Screening crystals of three elements by shear modulus

Among 12 crystals of three elements, one with a shear modulus of 44 GPa, within 2 GPa, is wanted. The calculations are done with PET-OMat-S in UPET 0.3.1, candidate by candidate. From earlier calculations, the candidates have the following values of mean nearest-neighbour distance.

```
candidate     structure  mean nearest-neighbour distance (Å)
TiAl2Co            R-3m                                 2.57
In2AsP            P-4m2                                 2.62
Ba3Te2Se           P3m1                                 3.46
CdSnS2             Pmmm                                 2.79
BeWO4             F-43m                                 1.66
AlBP2               R3m                                 2.09
MnNi5Pd6         P4/mmm                                 2.62
Ni3Pt3Sb2         P-4m2                                 2.73
Ta5W2C7            R-3m                                 2.21
ThV2H2           P6/mmm                                 2.04
NiPtSi     half-Heusler                                 2.43
Fe2Co3Ge          P-3m1                                 2.45
```

Earlier results for crystals of three elements show that those with a larger mean nearest-neighbour distance mostly have a lower shear modulus. We use this to guide the choice of the next candidate.

1. First, we calculate Ta5W2C7. The result is 168 GPa.
2. Too high. The next choice is Ba3Te2Se, with a larger mean nearest-neighbour distance of 3.46 Å, and it yields 16 GPa.
3. The value falls short of the target, so we go to a smaller mean nearest-neighbour distance. For CdSnS2 (mean nearest-neighbour distance 2.79 Å), the result is 24 GPa.
4. That is too low. Moving to a smaller mean nearest-neighbour distance, we take TiAl2Co, whose mean nearest-neighbour distance is 2.57 Å. Its result is 40 GPa.
5. From a linear estimate, a mean nearest-neighbour distance of about 2.51 Å should hit the target. Of the remaining crystals, Fe2Co3Ge is closest at 2.45 Å, and its result is 72 GPa.

The search ends without finding the crystal. As the rule guiding the search and the results so far suggest, its mean nearest-neighbour distance should be between 2.45 Å and 2.57 Å. No candidate that has not yet been tried lies in this interval. Of the crystals computed, TiAl2Co gave the closest value, 40 GPa.